Tuning the volume per atom of Na2Li3F5 (I4/mmm) by biaxial strain in the (001) plane

The question was at which biaxial strain in the (001) plane the volume per atom of Na2Li3F5 (I4/mmm) reaches 9.807 Å³, within 0.040 Å³. We answered it with PBEsol calculations in VASP. Only the settings -3, -1.5, 0, +1.5 and +3 % were available for the runs.

A first run was made at -3 % and gave 9.590 Å³. Because stretching a crystal usually gives it more volume and the last result was too low, the next setting followed directly: -1.5 %. Its run gave 9.807 Å³. This was within the tolerance, so the search ended after two runs.